The biaxial strain in the (100) plane at which ZrPtS4 (P2/m) reaches a given band gap

Question: at which biaxial strain in the (100) plane does the band gap of ZrPtS4 (P2/m) reach 1.57 eV, within 0.02 eV? Calculations with PBE0@PBE in GPAW answer it. The crystal structures were relaxed beforehand with a different method, PBE+D3(BJ). The set of possible settings is fixed. It consists of -4.5, -3, -1.5 and 0 %.

Start at 0 %. Result: 1.83 eV. A value that is too high at an end setting leaves one direction open. The search takes that direction. −3 % gives 1.57 eV. This lies within the tolerance. The search ends.